The task is to find, among 8 crystals of three elements, one whose maximum zone-centre phonon frequency without LO shift is 264.0 cm⁻¹, within 10.0 cm⁻¹. I calculate candidates one by one with PBE+D3(BJ) in the unnamed code.

Earlier calculations give the bulk modulus for each candidate, listed below.

| candidate | structure | bulk modulus (GPa) |
|---|---|---|
| GaInS2 | R3m | 31.2 |
| ReTeS | R3m | 54.5 |
| CdPbI4 | P3m1 | 15.5 |
| SiSnS4 | P-4m2 | 30.5 |
| Ca2BrCl3 | P3m1 | 16.7 |
| V2Mo2O11 | R-3m | 57.2 |
| CaCdCl4 | P2/m | 18.0 |
| TiTaSe4 | P-6m2 | 50.5 |

The choice follows a trend from earlier results for crystals of three elements: a higher bulk modulus mostly comes with a higher maximum zone-centre phonon frequency without LO shift.

1. First comes TiTaSe4. Its maximum zone-centre phonon frequency without LO shift is 312.3 cm⁻¹.
2. Since the result lies above the target, I pick GaInS2, whose bulk modulus is lower at 31.2 GPa. It gives 321.9 cm⁻¹.
3. With GaInS2, the result gets worse instead of better, so the bulk modulus does not settle everything. Since the result lies above the target, I pick CaCdCl4, whose bulk modulus is lower at 18.0 GPa. It gives 261.7 cm⁻¹.

This lies within the tolerance, so the search ends with this crystal after three runs.